### Finding the biaxial strain in the (0001) plane that gives Mg3CdTeS3 (P3m1) a chosen density

The task: find the biaxial strain in the (0001) plane at which Mg3CdTeS3 (P3m1) has a density of 3.268 g/cm³, within 0.005 g/cm³. We calculate with PBEsol in VASP 6.6.1. Runs are available at -1, 0, +1 and +2 % and at no other setting, so the answer must be one of these.

We begin at 0 %, which gives 3.332 g/cm³. The last value is too high, and stretching a crystal usually lowers its density. So we step to +1 %, where the calculation returns 3.298 g/cm³. The last two runs, joined by a straight line, put the target at about +1.9 %. We take +2 % as the nearest setting and find 3.268 g/cm³. This result meets the target within the tolerance, and the search ends.